Search over pressure for a chosen mean nearest-neighbour distance of Sc2ZnSnO6 (P-6m2)

For Sc2ZnSnO6 (P-6m2) we search for the pressure that gives a mean nearest-neighbour distance of 1.990 Å within 0.003 Å. Each run is a PBEsol calculation in GPAW 26.7.0. Runs are possible only at 0, 2, 4 and 8 GPa.

At 8 GPa the result is 1.982 Å. Our last value was too low, and since pressure usually brings the atoms closer together, we know where to look next. The run at 2 GPa gives 2.002 Å. The linear estimate from the two latest results is about 5.6 GPa. At 4 GPa, the nearest available setting, the result is 1.995 Å. Between the neighbouring settings 4 GPa and 8 GPa the result passes through 1.990 Å, but neither run lands within the tolerance. The nearest is 4 GPa with 1.995 Å. A straight line between the two results puts the crossing at about 5.5 GPa. No setting is found.

The runs described above are listed below in the order in which they were made.

```
pressure (GPa),mean nearest-neighbour distance (Å)
8,1.982
2,2.002
4,1.995
```